Calculations with r2SCAN, performed in the unnamed code for one candidate at a time, are used to find which of 13 crystals that contain cobalt has an orbital moment of the most magnetic element of 0.047 μB to within 0.002 μB. The maximum atomic spin moment of each candidate is known from earlier calculations and is listed below.

| candidate | max. spin moment of an atom (μB) |
|---|---|
| ZnFeCo2 (Heusler) | 2.887 |
| CoNiPt4 (P4/mmm) | 2.250 |
| Mn4Co3Pt (P4/mmm) | 3.598 |
| CoNiPt4 (P4/nmm) | 2.241 |
| Sc2GaCo (P4/mmm) | 1.477 |
| Sc2InCo (P4/mmm) | 1.550 |
| CaCoNiSn2 (I-4m2) | 1.417 |
| CoPt2 (I4/mmm) | 2.249 |
| Mn4Co3Ni (P4/mmm) | 3.471 |
| CaCoNiGe2 (I-4m2) | 1.076 |
| Sc2AlCo (P4/mmm) | 1.457 |
| ZnFe2Co4Si (P4/mmm) | 2.973 |
| CoPt7 (Fm-3m) | 2.363 |

Earlier results for crystals that contain cobalt show that those with a larger maximum atomic spin moment mostly have a lower orbital moment of the most magnetic element. This guides the choice of candidates.

Starting with ZnFeCo2, one obtains an orbital moment of the most magnetic element of 0.039 μB. Since the result is too low, the search moves to a smaller maximum atomic spin moment. The candidate CoPt7, whose maximum atomic spin moment is 2.363 μB, gives 0.043 μB. A linear estimate from the last two results places the target near a maximum atomic spin moment of 1.839 μB. The nearest remaining candidate is Sc2InCo, with 1.550 μB, which yields 0.046 μB. This result matches the target within the tolerance, so the crystal is the one being looked for. The search required three runs.